The question here is which strain along [0001] under uniaxial stress gives SiGe (P3m1) a transverse strain of 0.32 %, within 0.03 %. I calculated it with PBE in VASP. The only settings available for runs are -2, -1, +1 and +2 %.

The first run, at -1 %, gives 0.15 %.

The result so far is too low. Since a crystal that is stretched in one direction usually shrinks across it, I moved to -2 %, which gives 0.32 %. This meets the target of 0.32 % within the tolerance, and I stopped after two runs.